Among 9 films that contain nitrogen, which one has a minimum direct gap equal to 1.0 eV, to within 0.1 eV? We answer this by calculating the minimum direct gap of candidates in turn, using PBE in Quantum ESPRESSO. We begin with the mean nearest-neighbour distance of each candidate, known from previous calculations and set out below.

| candidate | crystal structure | film | mean nearest-neighbour distance (Å) |
|---|---|---|---|
| Nb3N5(001) | Cmcm | 15.5 Å | 1.9688 |
| GaInAsN(11-20) | P3m1 | 5.6 Å | 2.1705 |
| Sc3Al2N5(010) | Immm | 6.6 Å | 2.1181 |
| SiGeN2O(010) | Cc | 11.4 Å | 1.6975 |
| MgSiN2(010) | Pna2_1 | 16.2 Å | 1.8148 |
| GaN(10-10) | wurtzite | 13.9 Å | 1.9226 |
| Li2CN2(100) | I4/mmm | 7.4 Å | 1.5483 |
| Ga3As2N(100) | Imm2 | 7.6 Å | 2.1141 |
| YScAlN3(11-20) | P3m1 | 8.0 Å | 2.0651 |

We are guided by earlier results for films that contain nitrogen: within this group, a larger mean nearest-neighbour distance mostly goes with a smaller minimum direct gap.

For the first candidate, MgSiN2(010), we obtain a minimum direct gap of 3.2 eV. Too high, so a larger mean nearest-neighbour distance is wanted. We take GaInAsN(11-20) (2.1705 Å), which yields 0.7 eV. A straight line through the last two results puts the target at a mean nearest-neighbour distance of about 2.1278 Å. Of the candidates left, Sc3Al2N5(010) (2.1181 Å) comes nearest, and it gives 0.8 eV. A linear estimate from the last two results points to a mean nearest-neighbour distance of roughly 2.0133 Å. Among those not yet tried, Nb3N5(001) lies nearest with 1.9688 Å, and we obtain 1.0 eV. That matches the target of 1.0 eV, so this crystal is the one sought.